For Ga2O3 (C2/m) I wanted the biaxial strain in the (001) plane at which the in-plane stress reaches 4.79 GPa, within 0.60 GPa. I searched for it with PBEsol calculations in the unnamed plane-wave code. The settings are limited to -2, -1, +1 and +2 %, so any run has to use one of them.

The first run, at -1 %, gave -3.21 GPa.

The current value is too low. More stretching needs more tensile stress, so I chose +1 % as the next setting. It gave 3.27 GPa.

The direction was right, but the step was too short, so the next run was at +2 %. It gave 6.49 GPa.

No setting met the tolerance. The target of 4.79 GPa lies between the results for +1 % and +2 %, which are neighbouring settings, but neither result is close enough. The closer of the two is +1 %, at 3.27 GPa. A straight line between the two results reaches the target at about +1.5 %.